Which of 10 crystals that contain oxygen reaches an effective electron mass of 0.600 mₑ, within 0.050 mₑ? We answer by computing candidates in turn with PBEsol in VASP. Earlier calculations give the band gap of each candidate, as listed below.

| candidate | structure | band gap (eV) |
|---|---|---|
| AgGeBO4 | I-4 | 1.564 |
| KTiBiO4 | P4/nmm | 2.155 |
| Sr3ZnO4 | Cmmm | 1.886 |
| Zr3HfO8 | R-3m | 3.373 |
| RbGaO2 | Fd-3m | 2.577 |
| Li2CO3 | P2_1/m | 4.880 |
| ScAl4GaIn2O12 | P1 | 3.088 |
| Sr3Zr2HfO9 | Cmmm | 3.403 |
| GdYH2O4 | Pm | 3.418 |
| LaLuSc2O6 | P-3m1 | 3.058 |

Among crystals that contain oxygen, those with a larger band gap mostly have a larger effective electron mass, according to earlier results. The search uses this trend.

The search begins with ScAl4GaIn2O12. Its effective electron mass is 0.337 mₑ.

The value lies below the target, so we move to a larger band gap. GdYH2O4 has 3.418 eV and gives 1.571 mₑ.

The value lies above the target, so we move to a smaller band gap. Zr3HfO8 has 3.373 eV and gives 0.813 mₑ.

A total of three runs did not yield the wanted crystal. The search rule, together with these results, points to a band gap between 3.088 eV and 3.373 eV. None of the untried candidates has a band gap within these bounds. The result closest to the target was that of Zr3HfO8, at 0.813 mₑ.